Screening sheets that contain tin for a given electron affinity

We search 8 sheets that contain tin for an electron affinity of 5.642 eV, within 0.090 eV. Each candidate is calculated in turn with vdW-DF-cx in SIESTA 5.4.2. The following table lists the band gap of the candidates. All values come from earlier calculations.

| candidate | form | band gap (eV) |
|---|---|---|
| NiSnBr4 | single layer | 0.42 |
| GeSnSe4 | single layer | 0.29 |
| PtSnS4 | single layer | 1.18 |
| HfSnS4 | single layer | 0.15 |
| GeSnSb4Te8 | single layer | 0.63 |
| SnI2 | single layer | 2.24 |
| SnO | 3 layers | 0.51 |
| ZrSn2S6 | single layer | 0.82 |

Earlier results for sheets that contain tin show that those with a larger band gap mostly have a smaller electron affinity. This guides the choice of candidate.

1. The search begins with SnO, which gives an electron affinity of 3.659 eV.
2. The value falls short of the target. A smaller band gap is called for. HfSnS4 has 0.15 eV and gives 6.329 eV.
3. The last two results suggest, on a straight line, a band gap of about 0.24 eV. So GeSnSe4 comes next, with 0.29 eV. It gives 5.661 eV.

This is the crystal that was looked for. The search took three runs.